So for Ga2BP3 (Pm), we're looking for the share of Ga replaced by Al where the bulk modulus comes out at 98.7 GPa, within 0.5 GPa. The runs are SevenNet-0+D3(BJ), done in SevenNet. We can't pick any setting we like. We can run at 0, 25, 50 and 75 %, and only there.

Start with 25 %. It comes out at 94.4 GPa. The value is too low. To see which way it moves, we need a second run. At 50 % it's 97.8 GPa. Right direction, too small a step. Next is 75 %. Result: 100.1 GPa. We cannot meet the target of 98.7 GPa with any setting. The two neighbours 50 % and 75 % bracket it. Each one misses. The closer one is 50 %, at 97.8 GPa. Straight-line interpolation gives about 60 %.